Among 12 crystals of space group P-43m, we searched for one with a band gap of 0.31 eV, within 0.06 eV, calculating the band gap with PBEsol in VASP 6.6.1 for one candidate at a time. The formation energy of each candidate, known from earlier calculations, is listed below.

| candidate | formation energy (eV/atom) |
|---|---|
| CaLi3GaTe4 | −0.72 |
| Na3TaS4 | −1.07 |
| Hf3TiNi4Si4 | −0.84 |
| Na3LuCdSe4 | −0.91 |
| GaIn3Sb4 | −0.07 |
| Ge4Sn3C | 0.40 |
| Be4Se3O | −1.06 |
| B3SbN4 | 0.21 |
| NaSrIn3P4 | −0.26 |
| VCu3Te4 | −0.20 |
| InB3P4 | 0.04 |
| Na2Cd3Te4 | −0.49 |

Among crystals of space group P-43m, a higher formation energy had mostly gone with a smaller band gap in earlier results, and this was used to select the next candidate.

1. The calculation for InB3P4, the first candidate, yielded 0.00 eV.
2. The value lay below the target, and the search moved to a lower formation energy. The candidate GaIn3Sb4, with a formation energy of −0.07 eV/atom, gave 0.00 eV.
3. To raise the result, we selected NaSrIn3P4, whose formation energy of −0.26 eV/atom was lower, and obtained 0.34 eV.

The result met the target of 0.31 eV within the tolerance, and this crystal was taken as the one sought.